At which biaxial strain in the (100) plane does the volume per atom of LiZr2S4 (C2/m) come to 19.76 Å³, within 0.06 Å³? I tried to answer this with r2SCAN calculations in VASP 6.6.1. I could only run the calculations at -3.6, -2.4, -1.2 and 0 %, so the answer has to come from those settings.

The first calculation, at 0 %, comes out at 20.50 Å³.

So far the value was too high. It is well established that stretching a crystal usually gives it more volume, so the next setting to try was -2.4 %, and it gave 19.75 Å³.

That result lies within the tolerance, so two runs were all it took.